## IrO2 (Pa-3): finding the right biaxial strain in the (111) plane for a target minimum optical phonon frequency

At which biaxial strain in the (111) plane does the minimum optical phonon frequency of IrO2 (Pa-3) come to 176.8 cm⁻¹, give or take 0.5 cm⁻¹? We answer this with PET-OMat-S runs in UPET 0.3.1. The available settings are limited to -1, 0, +1 and +2 %, and the answer must be sought among these.

Run 1 at +1 % gives 181.4 cm⁻¹.

Too high so far. To see which direction helps, a second run at -1 %: 187.2 cm⁻¹.

Drawing a straight line through the last two points puts the target near +2.6 %. So next is +2 %: 176.9 cm⁻¹.

This falls within the tolerance of the target, and the search ends after three runs.